At which share of La replaced by Y does LaAlO3 (cubic perovskite) reach a mean nearest-neighbour distance of 2.011 Å, within 0.003 Å? This is determined by calculations with PBEsol in Quantum ESPRESSO. Calculations are available only at 0, 25, 50, 75 and 100 %.

Starting value: 1.999 Å at 75 %.

The value is below the target, and the direction of change is not yet known. A second run at 100 % gives 1.988 Å.

A linear estimate based on the last two runs gives 48 %. The closest available setting is 50 %. It yields 2.011 Å.

This value meets the target within the tolerance, and the search is finished after three runs.